The question is at which pressure the density of NiP (Pbca) reaches 6.25 g/cm³, within 0.02 g/cm³. Calculations with PBEsol in the unnamed code provide the answer. Only the settings -2, -1, 0, 0.3, 0.7, 1.5, 3, 5, 7.5 and 10 GPa can be examined, as the runs are restricted to these values.

At 0 GPa, the initial run yields 6.08 g/cm³. It is known that pressure raises the density. As the result so far was too low, the search continued with 0.3 GPa, yielding 6.09 g/cm³.

Drawing a straight line through the last two points suggests a setting of about 5.10 GPa. The calculation at 5 GPa, the nearest possible value, gives 6.24 g/cm³. That result falls within the tolerance, which brought the search to an end.